## Screening crystals of three elements for a target maximum zone-centre phonon frequency without LO shift

The question is which of 10 crystals of three elements has a maximum zone-centre phonon frequency without LO shift of 340 cm⁻¹, within 5 cm⁻¹. I calculate the maximum zone-centre phonon frequency without LO shift with PBE+D3(BJ) in VASP 6.6.1, one candidate at a time.

The candidates and their bulk moduli, taken from earlier calculations, are listed below.

```
candidate	structure	bulk modulus (GPa)
GeSeS	P-3m1	39.0
GeSeS	C2/m	38.5
Sn3Se4S2	R3	34.7
CdSnBr6	R3	13.2
In2SeS	P3m1	28.0
CaCdCl4	C2/m	20.0
LiBiBr4	C2/m	15.1
CdHgI4	P-4m2	13.7
MgZnBr4	C2/m	21.5
Pt2SnS6	P-31m	41.2
```

Among crystals of three elements, a higher bulk modulus has mostly gone with a higher maximum zone-centre phonon frequency without LO shift in earlier results, so I chose the next candidate on that basis.

First run: In2SeS, giving 273 cm⁻¹. Below the target, so next comes GeSeS (P-3m1), whose bulk modulus is higher at 39.0 GPa. It gives 374 cm⁻¹. A straight line through the last two points gives a target bulk modulus of roughly 35.3 GPa. Among those left, Sn3Se4S2 is closest at 34.7 GPa, and its result is 295 cm⁻¹. Linear estimate from the last two results: a bulk modulus of about 37.1 GPa. Nearest remaining candidate: GeSeS (C2/m), with 38.5 GPa. Result: 342 cm⁻¹. That matches the target of 340 cm⁻¹, and the search ends after four runs.